The task in this entry is to find, among 10 crystals of space group Cm, one whose effective electron mass is 0.34 mₑ within 0.04 mₑ. Each candidate is calculated separately with PBEsol in VASP. The structures used here had been relaxed beforehand with PBE, not with the method of the calculations themselves. The band gap of each candidate is known from earlier calculations and is listed below.

```
candidate     band gap (eV)
ZrTa2CdO8               3.2
Cs2Sn4Br5Cl5            2.9
Zn2Al3GaO8              2.1
Na4SiGeS6               2.3
ZrTa2HgO8               1.7
Al4In2As5P              1.0
Sc3AlGa2N6              2.4
AlGa4InN6               1.5
Al2GaInN4               1.7
Mg3Zn5Te8               1.3
```

Among crystals of space group Cm, a larger band gap has mostly gone with a larger effective electron mass in earlier results. I let this guide which candidate to try. A first calculation, for Mg3Zn5Te8, gives an effective electron mass of 0.11 mₑ. That is too low, so I turn to a crystal with a larger band gap: Al2GaInN4, whose band gap is 1.7 eV. It gives 0.19 mₑ. On a straight line through the last two results the target lies at a band gap of about 2.5 eV, so I go to Sc3AlGa2N6, which comes nearest among the rest at 2.4 eV. It yields 0.32 mₑ. This crystal fits 0.34 mₑ, and it ends the search after three runs.